Given 10 crystals that contain germanium, we look for one whose minimum direct gap equals 3.6 eV within 0.2 eV, calculating candidates one by one with r2SCAN in VASP. The geometries used here come from an earlier relaxation with PBEsol.

Each candidate's mean atomic mass, known in advance, is given below.

```
candidate	structure	mean atomic mass (u)
GeSe	R3m	75.80
Hf2SiGeO8	Cmmm	48.81
Y2SiGeO7	Cm	35.50
ZnGeN2	R-3m	41.51
Si3GeO8	R-3	23.74
SiGeO4	P6_3mc	27.45
Hf2SiGeO8	P3m1	48.81
Si3GeO8	Cmmm	23.74
Si5GeSnC5	Cm	32.65
GeSnTeSe	R3m	99.48
```

Among crystals that contain germanium, a higher mean atomic mass mostly goes with a smaller minimum direct gap, according to earlier results. The search uses this rule. Start with GeSnTeSe. The result is 0.3 eV. The result falls short of the target. We therefore choose Hf2SiGeO8 (Cmmm), whose mean atomic mass is lower (48.81 u), and obtain 2.2 eV. This is too low, so a crystal with a lower mean atomic mass is tried next: Si5GeSnC5, whose mean atomic mass is 32.65 u. It gives 0.4 eV. Contrary to the expected trend, Si5GeSnC5 lies further from the target. The mean atomic mass alone does not decide the outcome, and we proceed. Since the value is too low, a crystal with a lower mean atomic mass is chosen next. This is Si3GeO8 (R-3), with 23.74 u, and it gives 3.6 eV. The result meets the target of 3.6 eV, so this is the crystal that was looked for.